The goal is a Young's modulus of 156.83 GPa, within 6.00 GPa. There are 10 crystals that contain tellurium to choose from, and each is calculated with MACE-MPA-0 in MACE only when needed. From earlier calculations, the mean nearest-neighbour distance is already known for each candidate:

| candidate | structure | mean nearest-neighbour distance (Å) |
|---|---|---|
| KHgTe | C2/m | 3.10 |
| Sr2ZnTeO6 | Fm-3m | 2.14 |
| Zn3TeO2 | Imm2 | 2.13 |
| AlAgPbTe4 | I-4 | 2.72 |
| Co10B4TeC | I422 | 2.04 |
| Zn2TeSe | P-6m2 | 2.75 |
| ZnCdTe2 | I-42d | 2.74 |
| Al3GaGeSb2Te | Cm | 2.56 |
| Mg6TeSe4S | P3m1 | 2.59 |
| Zn6Cd6Te2SeS9 | P31m | 2.45 |

Earlier results for crystals that contain tellurium show that those with a larger mean nearest-neighbour distance mostly have a lower Young's modulus, and this guides the choice. The search begins with Co10B4TeC, whose Young's modulus is 212.83 GPa. Too high. A larger mean nearest-neighbour distance is needed, so Zn6Cd6Te2SeS9 (2.45 Å) is next, giving 51.17 GPa. A straight line through the last two results puts the target at a mean nearest-neighbour distance of about 2.18 Å. Among the candidates left, Sr2ZnTeO6 comes nearest (2.14 Å), and it gives 156.51 GPa. The search among the candidates therefore ends with this crystal, whose result lies within the tolerance.